# Finding the strain along [0001] under uniaxial stress at which KZnAs (P6_3/mmc) has the desired minimum direct gap

At what strain along [0001] under uniaxial stress does the minimum direct gap of KZnAs (P6_3/mmc) reach 1.808 eV, within 0.006 eV? This is determined by calculations with PBE0@PBE in GPAW. The structures used were those relaxed previously with PBEsol, a separate method. Runs may be made at 0, +1.2, +2.4 and +3.6 %. No other settings are possible.

At 0 %, the first calculation yields 1.932 eV. Since the first run was made at an extreme setting and returned a value that was too high, the search can continue in one direction only. The next run used +1.2 % and gave 1.900 eV. By a linear estimate from the last two runs, the target lies near +4.6 %. The closest available setting, +3.6 %, gives 1.805 eV. Since this is within the tolerance, the search is closed, having taken three runs in total.